Here is our question. At which strain along [11-20] under uniaxial stress does the volume per atom of WSiC2 (P3m1) reach 11.44 Å³, within 0.01 Å³? We answer it with PBEsol calculations in VASP 6.6.1. Keep in mind that only a few settings are available. They are -1.5, -1, -0.5 and 0 %.

Let us start with -1.5 %. The result is 11.40 Å³. The current value is too low. Here the physics helps, since stretching a crystal usually gives it more volume. The next setting is therefore -1 %. It gives 11.44 Å³. That is what we wanted. The target of 11.44 Å³ is reached within the tolerance, and the search ends after two runs.